We search 11 crystals of space group R-3 that contain oxygen for a minimum optical phonon frequency of 195.1 cm⁻¹, within 7.0 cm⁻¹, calculating one candidate after another with PBEsol as implemented in Quantum ESPRESSO. From earlier calculations, we have the following values of volume per atom for the candidates.

| candidate | volume per atom (Å³) |
|---|---|
| LiBiO3 | 12.47 |
| MgTiO3 | 10.22 |
| CaCdC2O6 | 11.81 |
| Ba2LaSbO6 | 16.00 |
| KAlC2O6 | 11.39 |
| Al2O3 | 9.03 |
| TiGeO3 | 14.03 |
| VAuO3 | 11.82 |
| ScGaO3 | 10.61 |
| La2O3 | 18.49 |
| MgZrB2O6 | 9.87 |

The choice is guided by earlier results for crystals of space group R-3 that contain oxygen: those whose volume per atom is larger mostly have a minimum optical phonon frequency that is lower.

The first candidate is Ba2LaSbO6, with a minimum optical phonon frequency of 34.2 cm⁻¹. Since the result is below the target, the next candidate should have a smaller volume per atom. We pick Al2O3 (9.03 Å³), which gives 274.7 cm⁻¹. The last two results, joined by a straight line, suggest a volume per atom of about 11.34 Å³. The closest remaining match is KAlC2O6, with 11.39 Å³, giving 124.5 cm⁻¹. A linear estimate from the last two results points to a volume per atom near 10.28 Å³. The nearest remaining candidate is MgTiO3, at 10.22 Å³, which yields 222.1 cm⁻¹. A straight line through the last two results puts the target at a volume per atom of about 10.54 Å³. Of the remaining candidates, ScGaO3 (10.61 Å³) comes closest, and it gives 172.3 cm⁻¹. The search ended without a match. Going by the results so far and the rule that guided the search, the wanted crystal should have a volume per atom between 10.22 Å³ and 10.61 Å³, but none of the untried candidates falls in that range. The closest result was that of ScGaO3, at 172.3 cm⁻¹.